Target: a maximum gap near the Fermi level of 2.8 eV, within 0.1 eV. Candidates: 8 magnesium-doped crystals. Each is calculated in turn with PBE+D3(BJ) in VASP 6.6.1. The following table gives the change in volume per atom of the candidates. These values come from earlier calculations.

```
candidate,crystal structure,defect,change in volume (%)
SbSI,Pnma,"Mg-doped, cell of 24 atoms",-0.7
BiSCl,Pnma,"Mg-doped, cell of 24 atoms",-1.5
Sb2SeSI2,Pmn2_1,"Mg-doped, cell of 24 atoms",-0.3
Sb2Te2Se,R3m,"Mg-doped, cell of 35 atoms",-1.0
GaInSeS,R3m,"Mg-doped, cell of 28 atoms",-1.1
BiSb3Te4S2,Cm,"Mg-doped, cell of 30 atoms",-1.5
Na2O,antifluorite,"Mg-doped, cell of 48 atoms",0.6
AlBN2,Cm,"Mg-doped, cell of 36 atoms",0.7
```

Earlier results for magnesium-doped crystals show a trend. Those with a larger change in volume per atom mostly have a larger maximum gap near the Fermi level. This guides the choice of candidates. The first calculation is for Mg-doped SbSI. The result is 1.6 eV. The result falls short. The search moves to a larger change in volume per atom. The candidate is Mg-doped Na2O, at 0.6 %. The result is 1.9 eV. The last result is too low. A crystal with a larger change in volume per atom is next. This is Mg-doped AlBN2, with a change in volume per atom of 0.7 %. It gives 2.8 eV. The condition is fulfilled by this crystal. No further candidates are examined.